The aim was to find, among 13 films that contain carbon, one whose electron affinity is 4.01 eV to within 0.10 eV. I used PBE0@PBE in GPAW 26.7.0 and calculated one candidate at a time. All calculations start from structures that I relaxed earlier with PBE.

For each candidate, the band gap is already known from earlier calculations. I collect these values in the following table.

```
candidate       crystal structure             film  band gap (eV)
TaGaC2(11-20)                 R3m            3.4 Å            2.3
SiC3(11-20)                   R3m            5.7 Å            1.9
Al2CS(11-20)                  R3m            8.6 Å            2.1
SiCO4(010)                     Cc            7.8 Å            8.5
ZrCdSeC(11-20)               P3m1            6.0 Å            2.4
SiSnC2(11-20)                P3m1            8.4 Å            1.7
Si2CN4(100)                  Aea2            8.3 Å            5.8
LiBC(11-20)              P6_3/mmc            6.9 Å            2.3
SiC(11-20)               wurtzite  6.2 Å, H-capped            5.1
SrCO3(110)                   Pnma            5.6 Å            6.0
Li2CN2(100)                I4/mmm            3.7 Å            5.3
Na4ZrCO6(100)                  C2            9.3 Å            5.1
Li2CO3(001)                  C2/c           11.5 Å            7.5
```

For films that contain carbon, earlier results indicate that a larger band gap mostly goes with a smaller value of electron affinity, and I chose the candidates with this in mind.

The first candidate is SiCO4(010), and its electron affinity comes out as 1.81 eV. The result lies below the target, so the next candidate was SiC(11-20), with a smaller band gap of 5.1 eV. Its result is 1.18 eV. Here the result for SiC(11-20) went against the rule of thumb, away from the target. Since the band gap does not settle it, the search continues. Since the result is too low, the next candidate has a smaller band gap. I chose SiSnC2(11-20) (1.7 eV), which gives 4.00 eV. I therefore take this crystal as the answer to the search, after three runs in total.